Crystals of space group I4_1md: looking for a chosen Debye temperature

Using PET-MAD-S 1.6 in UPET, we go through 13 crystals of space group I4_1md one by one, looking for a Debye temperature of 256.32 K within 10.00 K. Below is the volume per atom of each candidate, as found in earlier calculations.

| candidate | volume per atom (Å³) |
|---|---|
| In2TeS2 | 31.763 |
| TaP | 15.676 |
| TaAs | 17.325 |
| NbP | 15.981 |
| LuAgSeS | 22.161 |
| MoP | 14.459 |
| TaSi | 16.856 |
| NaLuSeS | 22.405 |
| CaCuAs | 20.204 |
| NbAs | 17.556 |
| NbN | 10.914 |
| WP | 14.449 |
| Ga2TeS2 | 25.871 |

For crystals of space group I4_1md, earlier calculations suggest that the volume per atom and the Debye temperature tend to move in opposite directions: a larger volume per atom mostly means a lower Debye temperature. That guides which candidate to try.

Our first calculation is for TaAs and gives 349.91 K.

The result is too high, so the next volume per atom should be larger. CaCuAs has 20.204 Å³. It gives 327.99 K.

Drawing a straight line through the last two points, the target should sit at a volume per atom near 29.617 Å³. The closest remaining candidate is In2TeS2 at 31.763 Å³, which gives 173.08 K.

Following a straight line through the two latest results, we aim for a volume per atom of about 25.552 Å³. That points to Ga2TeS2 (25.871 Å³), which gives 257.44 K.

That matches the target of 256.32 K, and the search ends after four runs.